# Determination of the pressure at which NbMo (Cmmm) attains a target minimum optical phonon frequency

The aim was to find the pressure at which the minimum optical phonon frequency of NbMo (Cmmm) reached 186.5 cm⁻¹ within 1.0 cm⁻¹. This was determined from MACE-MPA-0 calculations in MACE 0.3.16. The grid of settings comprised 0, 4, 8 and 16 GPa only.

A first calculation was made at 0 GPa and gave 175.4 cm⁻¹. Since the result from the extreme setting used first was too low, all remaining candidates lay on one side of it. The run with 4 GPa followed and yielded 181.2 cm⁻¹. According to a linear estimate based on the last two runs, the target lay at about 7.7 GPa. The next run was therefore made at 8 GPa, giving 186.5 cm⁻¹. This lay close enough to the target of 186.5 cm⁻¹, and the search stopped after three runs.